For AuSn (NiAs type), the thickness of a film with (10-10) faces is varied until the density of states near the Fermi level reaches 0.66 states/eV per atom within 0.01 states/eV per atom. All runs use PBE+D3(BJ) in Quantum ESPRESSO. These calculations start from structures relaxed with another method, PBEsol. The workflow accepts 3.8, 7.5, 11.3 and 15 Å as settings and no others.

A first calculation at 11.3 Å gives 0.49 states/eV per atom. This is too low, and one run does not show which way to go. A second run at 15 Å gives 0.42 states/eV per atom. The direction was wrong. A run at 7.5 Å, on the opposite side, gives 0.58 states/eV per atom. Not far enough yet, so the search continues in the same direction to 3.8 Å, which gives 0.66 states/eV per atom. This value is close enough to the target, and the search stops here.